The aim is to find, among 13 crystals of space group Imm2 that contain germanium, one with a mean nearest-neighbour distance of 2.6559 Å, to within 0.0300 Å. The mean nearest-neighbour distance is calculated with r2SCAN in VASP, one candidate at a time. The candidates are listed below with their mean atomic mass, which is already known.

| candidate | mean atomic mass (u) |
|---|---|
| Si3Ge3N8 | 30 |
| Si5Ge | 36 |
| SiGe2SnO8 | 35 |
| Ta2Mo2Si7Ge | 69 |
| PtGe2Te2Se | 112 |
| TiTaVGe3 | 83 |
| NaLiAu2Ge2 | 95 |
| Hf2GeSnO8 | 56 |
| Si2Ge2SnC | 55 |
| Si3Ge2Sn | 58 |
| Si2GeSnC2 | 45 |
| Li2GeSe3 | 54 |
| Ge2Sn5C3 | 77 |

For crystals of space group Imm2 that contain germanium, earlier data link a higher mean atomic mass to a larger mean nearest-neighbour distance in most cases, and this steers the selection. The first candidate is SiGe2SnO8, with a mean nearest-neighbour distance of 1.8442 Å. The result falls short, so a higher mean atomic mass is tried: NaLiAu2Ge2, at 95 u, gives 2.6751 Å. That matches the target of 2.6559 Å within the tolerance, so this is the crystal looked for, found after two runs.